Using PET-MAD-S 1.6 in UPET, we calculate the volume per atom of 14 crystals of three elements one at a time until one reaches 21.6 Å³, within 0.6 Å³.

For every candidate, the mean atomic mass is known in advance and is given in the following table.

```
candidate,structure,mean atomic mass (u)
SrSnO3,P4/mbm,50.87
CdHg3S4,P3m1,105.30
In4Se3S,Pm-3m,91.03
Zr3HfO8,P-4m2,48.35
Al2CuAu,P3m1,78.62
SrZrAs2,R-3m,82.17
Li2Si2O5,Ccc2,16.67
Na4SnO4,P-1,30.52
Cu3AsSe4,Pmm2,72.68
TaNb4N5,Amm2,62.26
NiPd7B4,Cm,70.57
Al3BSb4,Pmm2,72.35
CuAgBr2,R3m,82.81
ZnGeSb2,R3m,95.38
```

The choice of candidates is guided by earlier results for crystals of three elements, in which a higher mean atomic mass usually came with a larger volume per atom. A first calculation on SrSnO3 yields 13.3 Å³. As the value is too low, the next candidate should have a higher mean atomic mass. For SrZrAs2, with 82.17 u, the calculation gives 25.0 Å³. From a linear estimate based on the last two results, the target should lie at a mean atomic mass near 73.07 u. The nearest remaining candidate, Cu3AsSe4 at 72.68 u, gives 21.6 Å³. The search thus ends with this crystal, which matches the target of 21.6 Å³ within the tolerance. In total it took three runs.